At which biaxial strain in the (001) plane does the electronic permittivity of GaAlP2 (Cm) reach 9.414, within 0.007? We answer this with PBEsol calculations in VASP. The workflow accepts only -0.8, 0, +0.8 and +1.6 % as settings, so the answer has to come from this list.

We begin with 0 %, which gives 9.427.

The value is too high. With only one run we cannot tell the direction, so a second run at −0.8 % follows and gives 9.394.

No setting reaches 9.414 within the tolerance. The target lies between the results for −0.8 % and 0 %, but neither comes close enough. The closest is 0 %, with 9.427. A straight line between the two results reaches 9.414 at about −0.32 %.